Which of 14 crystals of space group I4/mmm has a formation energy of -1.000 eV/atom, within 0.080 eV/atom? The formation energy is calculated with r2SCAN in the unnamed plane-wave code, one candidate at a time.

For each candidate, the mean atomic mass is known in advance. The table lists it.

| candidate | mean atomic mass (u) |
|---|---|
| Zr2HfN3 | 67 |
| NiAuSn | 125 |
| Rb5Ca2As3 | 73 |
| FeNi4Pt3 | 109 |
| HfSi2 | 78 |
| Cd3Br4F2 | 77 |
| Na4LiBr5 | 50 |
| Ta8Cr | 167 |
| InAg3 | 110 |
| SrCu2S2 | 56 |
| WMo2 | 125 |
| Sr3Al2O6 | 38 |
| HgPb2Cl6 | 92 |
| FeCo4Ni4 | 58 |

Previous results on crystals of space group I4/mmm indicate that the formation energy is mostly higher when the mean atomic mass is higher. This trend directs the search.

For WMo2, the first candidate, the formation energy is -0.005 eV/atom. Too high. A crystal with a lower mean atomic mass is chosen, HfSi2 (78 u), and gives -0.282 eV/atom. The value is too high. The candidate SrCu2S2 has a lower mean atomic mass, 56 u, and its result is -1.077 eV/atom. This matches -1.000 eV/atom within the tolerance. The search ends here.